The isotropic strain needed for a chosen shortest interatomic distance in BP (zinc blende)

For BP (zinc blende), which isotropic strain brings the shortest interatomic distance to 1.898 Å, within 0.004 Å? We calculate it with PBEsol, using the unnamed plane-wave code. Any run has to use one of -3, -2.5, -2, -1.5, -1, -0.5, 0, +0.5, +1, +1.5, +2.5 and +3 %. Settings in between are not available.

At −1.5 % the result is 1.928 Å. The current value is too high, and stretching the lattice lengthens the bonds. So the next run uses −2.5 %. The result is 1.908 Å.

A linear estimate through the last two runs points to about −3.00 %. We run the nearest setting, −3 %, and obtain 1.899 Å. That is within the tolerance, so the search stops here.